The strain along [0001] under uniaxial stress is sought at which MoSe2 (R3m) has an effective hole mass of 1.06 mₑ, within 0.01 mₑ, using calculations with rev-vdW-DF2 in VASP 6.6.1. No settings other than -2, -1, 0, +1 and +2 % were accessible to the calculations.

The first run, at 0 %, gives 0.97 mₑ. The value falls short of the target, and the way to go is not yet known. A run at -1 % gives 0.92 mₑ. By a linear estimate from the last two runs, the target lies at about +1.8 %. The nearest setting, +2 %, yields 1.06 mₑ. This is close enough to the target, and three runs suffice.